**Search over pressure for a target mean nearest-neighbour distance in Zn5Se2S3 (R3m)**

At which pressure does the mean nearest-neighbour distance of Zn5Se2S3 (R3m) come to 2.3293 Å, within 0.0010 Å? Calculations with PBEsol in the unnamed code are used to answer this. Runs are possible at 0, 1, 2 and 3 GPa only, so the answer has to be one of these settings.

At 0 GPa, the first run yields 2.3397 Å.

With the value too high, the choice of the next setting follows from the fact that pressure usually brings the atoms closer together. It is 1 GPa, with a result of 2.3297 Å.

That result lies close enough to 2.3293 Å, so no further run is needed.